A crystal is sought among 14 films with (100) faces that contain oxygen whose electron affinity lies within 0.2 eV of 1.8 eV. The candidates are calculated in turn with LAK, run in VASP 6.6.1. The structures were not relaxed with the method used here but were obtained earlier with r2SCAN. For each candidate, the table lists the band gap obtained in earlier calculations.

```
candidate     crystal structure    film  band gap (eV)
ScTaO4(100)               I-4m2   3.9 Å          4.843
SnSiO4(100)             P-42_1m   9.1 Å          2.820
CaSO4(100)                 Cmcm   3.5 Å          5.751
RbO(100)                   Immm  12.5 Å          1.425
InHO2(100)               Pmn2_1  10.0 Å          2.227
SiO2(100)                rutile  12.6 Å          5.677
GeO2(100)                rutile  11.1 Å          3.074
SnO2(100)                  Pbcn   9.5 Å          1.758
Li2GeO3(100)             Cmc2_1  14.5 Å          4.623
HfSnO4(100)                Cmmm  13.5 Å          2.088
YClO(100)                P4/nmm   9.7 Å          4.787
CdSeO4(100)              Pmn2_1  13.1 Å          2.858
MgBi2O6(100)           P4_2/mnm   9.7 Å          0.976
PbHBrO(100)                Pnma  10.9 Å          3.427
```

For films with (100) faces that contain oxygen, earlier results suggest that a larger band gap usually comes with a smaller electron affinity, so the choice follows that trend. First, SnSiO4(100) is calculated, with an electron affinity of 4.9 eV. The last value is too high. Choosing a larger band gap leads to ScTaO4(100), with a band gap of 4.843 eV, which gives 2.8 eV. A candidate with a larger band gap should bring the value down. The next one is SiO2(100), whose band gap is 5.677 eV, and it gives 3.4 eV. The result for SiO2(100) does not follow the rule of thumb, since it is further from the target. The band gap is only part of the picture, and the search goes on. A candidate with a larger band gap should bring the value down. The next one is CaSO4(100), whose band gap is 5.751 eV, and it gives 1.7 eV. The search ends with CaSO4(100), which gives 1.7 eV, close enough to 1.8 eV. This took four runs.